Which of 15 crystals of space group Cm that contain sulfur has a volume per atom of 19.50 Å³, within 0.50 Å³? To find out, the volume per atom is calculated for one candidate at a time with r2SCAN+D3(BJ) in VASP.

For each candidate, the mean atomic mass is known in advance, as shown in the following table.

```
candidate     mean atomic mass (u)
ZrHf2TiSe6S2                 86.17
ReWMo2S8                     68.20
ZrHf2Te3Se2S                113.45
In8Te2Se3S3                  94.18
TaWMo2S8                     67.76
TiWS4                        59.99
WMoS4                        68.01
NbPS4                        42.02
Hf3Te2Se3S                  117.74
ZrHf2Te5S                   124.25
In8Se5S3                     88.10
Mo4Se3S5                     65.08
Al8Se5S3                     44.18
In4Sb4Se3S                  101.27
Ga8Se5S3                     65.55
```

Since earlier results for crystals of space group Cm that contain sulfur show that a higher mean atomic mass mostly goes with a larger volume per atom, the mean atomic mass of each candidate serves as a guide in choosing which one to try. For the first candidate, In8Se5S3, the volume per atom is found to be 28.54 Å³. That result is too high, so a crystal with a lower mean atomic mass comes next: Al8Se5S3, whose mean atomic mass is 44.18 u. It gives 23.72 Å³. Because the last value is too high, the next candidate should have a lower mean atomic mass. NbPS4, at 42.02 u, is chosen and yields 18.49 Å³. At this point the search comes to an end without finding the crystal it was after. Both the guiding rule and the earlier results indicate a mean atomic mass between 42.02 u and 44.18 u, but among the candidates not yet tried there is none whose mean atomic mass lies between these bounds. The closest of the computed values was that of NbPS4, namely 18.49 Å³.